# A wanted effective electron mass among crystals that contain bromine: work so far

The task is to find, among 8 crystals that contain bromine, a crystal whose effective electron mass is 0.136 mₑ to within 0.010 mₑ. Each candidate is calculated separately using CP2K with revPBE+D3(BJ). Here are the known values of the band gap for the candidates, taken from earlier calculations.

```
candidate           structure  band gap (eV)
CsLiBrCl               P4/nmm           4.50
Cs2Li2BrCl3             P-4m2           4.96
SrHgPBr                  Pmm2           0.35
Cs2Li2Br3Cl              P4mm           4.48
TlPbBr3      cubic perovskite           1.43
Rb2SnPbBr6             P4/mmm           0.92
CsAuBr3                I4/mmm           0.40
Ca4SbBr2N               I-4m2           1.67
```

Among crystals that contain bromine, earlier results show that a larger band gap mostly goes with a larger effective electron mass. I let this guide which candidate to try.

Starting with Cs2Li2BrCl3, I get 0.415 mₑ for the effective electron mass. Above target, so the next candidate is CsAuBr3, with a smaller band gap of 0.40 eV. It gives 0.142 mₑ. This crystal is the one that matches the target of 0.136 mₑ, so the search is complete.